Which of 11 crystals of space group R3m that contain arsenic has a maximum zone-centre phonon frequency without LO shift of 284.8 cm⁻¹, within 8.0 cm⁻¹? The maximum zone-centre phonon frequency without LO shift is calculated with PET-OMat-S+D3(BJ) in UPET 0.3.1, one candidate at a time. Before starting, the mean atomic mass of each crystal is available, as follows.

```
candidate    mean atomic mass (u)
GeSnAs2                      85.3
Al4As3P                      45.5
Ga7Sb3As4                    82.4
Al2SbAs                      62.7
GaInBiAs                    117.1
K4CdAsP                      53.5
Al4GaAs4P                    50.8
AlIn4Sb3As2                 100.1
AlGa4As3P2                   59.3
GePbAs2                     107.4
Ga2AsP                       61.3
```

Past results for crystals of space group R3m that contain arsenic: where the mean atomic mass is higher, the maximum zone-centre phonon frequency without LO shift is mostly lower. Choosing candidates on that basis.

Run 1: AlGa4As3P2, with a maximum zone-centre phonon frequency without LO shift of 441.4 cm⁻¹. Result above target. Next candidate GePbAs2, whose mean atomic mass of 107.4 u is higher. It gives 281.3 cm⁻¹. Match found: this is the crystal that was looked for. Search closed.